Matching a required bulk modulus within crystals of space group Pm-3m that contain tellurium

Among 11 crystals of space group Pm-3m that contain tellurium, a bulk modulus of 27 GPa, within 1 GPa, is sought. Each candidate is calculated in turn with PBE in VASP 6.6.1.

The table gives the formation energy of every candidate from earlier calculations.

\begin{tabular}{lr}
\hline
candidate & formation energy (eV/atom) \\
\hline
Na3TlTe3 & -0.51 \\
Ge4Te3S & -0.04 \\
BaCd3Te4 & -0.48 \\
Pb4Te3S & -0.39 \\
Ba4TeSe3 & -1.99 \\
Li3TlTe3 & -0.50 \\
Sn4Te3Se & -0.30 \\
Pb4TeS3 & -0.44 \\
Ge4TeS3 & -0.08 \\
Sn4TeSe3 & -0.37 \\
Sn3PbTe4 & -0.32 \\
\hline
\end{tabular}

Among crystals of space group Pm-3m that contain tellurium, those with a higher formation energy have mostly had a higher bulk modulus in earlier results, and the search uses this.

1. The first candidate is Ge4TeS3, with a bulk modulus of 59 GPa.
2. Too high. Next is a crystal with a lower formation energy: Na3TlTe3, at -0.51 eV/atom. It gives 21 GPa.
3. Drawing a straight line through the two most recent results points to a formation energy of roughly -0.44 eV/atom. Among the candidates left, Pb4TeS3 lies closest, at -0.44 eV/atom, and its calculation returned 47 GPa.
4. This is too high, so the next candidate has a lower formation energy: Li3TlTe3, with -0.50 eV/atom. It gives 27 GPa.

This is within the tolerance, and the search stops at this crystal after four runs.